# Finding the biaxial strain in the (001) plane that gives GaAlN2 (P4/mmm) the density we want

Which biaxial strain in the (001) plane gives GaAlN2 (P4/mmm) a density of 5.74 g/cm³, to within 0.01 g/cm³? We find out by calculating with WC in Quantum ESPRESSO. The settings we can actually compute are -1.6, -0.8, 0, +0.8 and +1.6 %, and that is the full list.

The first run, at -1.6 %, gives 5.90 g/cm³. Right now we are too high. Here the physics helps: stretching a crystal usually lowers its density. That points us to 0 %, which gives 5.80 g/cm³. A straight line through the last two runs hits the target at about +0.96 %. The nearest setting we can use is +0.8 %, and it gives 5.74 g/cm³. We are within the tolerance now, so we can stop. In total it takes three runs.